# Searching films with (001) faces for a target minimum direct gap

Which of 10 films with (001) faces has a minimum direct gap of 9.229 eV, within 0.200 eV? The minimum direct gap is calculated for one candidate at a time. The calculations use r2SCAN in VASP.

The mean nearest-neighbour distance of every candidate is known from earlier calculations. Here they are.

| candidate | crystal structure | film | mean nearest-neighbour distance (Å) |
|---|---|---|---|
| NaBF4(001) | Cmcm | 13.8 Å | 1.548 |
| Cs2Se(001) | Pnma | 10.7 Å | 3.508 |
| CaCl2(001) | Pnnm | 8.2 Å | 2.646 |
| RhPSe(001) | P2_13 | 11.6 Å | 2.299 |
| YSc4N5(001) | I4/m | 4.6 Å | 2.150 |
| ZnF2(001) | rutile | 7.8 Å | 1.940 |
| MgZnO2(001) | I4_1/amd | 4.3 Å | 2.102 |
| CaZnF4(001) | I4_1/a | 8.2 Å | 1.978 |
| InCl(001) | Cmcm | 13.4 Å | 2.807 |
| SiGeO4(001) | P2_1 | 21.1 Å | 1.646 |

For films with (001) faces, earlier results link two properties. When the mean nearest-neighbour distance is larger, the minimum direct gap is mostly smaller. The search follows this trend. First comes SiGeO4(001). Its result is 3.499 eV. The value falls short. So the search moves to a smaller mean nearest-neighbour distance. Next is NaBF4(001), with 1.548 Å. It yields 9.183 eV. That is close enough to 9.229 eV. So this crystal is the answer. It took two runs.